Finding the biaxial strain in the (11-20) plane that gives GeSnTe2 (R-3m) a target in-plane stress

For GeSnTe2 (R-3m), we look for the biaxial strain in the (11-20) plane that gives an in-plane stress of −1.120 GPa within 0.200 GPa, using PBEsol calculations in CP2K 2026.2. We restrict the calculations to the settings -2, -1, +1 and +2 %, since the setup admits no others.

We begin with a run at +1 %. It gives 1.016 GPa.

So far the value is too high. We know that more stretching needs more tensile stress. The next run therefore uses −2 % and returns −2.231 GPa.

The last two runs define a line that meets the target at roughly −1.0 %. We take the nearest setting, −1 %, and get −1.114 GPa.

The value falls within the tolerance. We stop the search.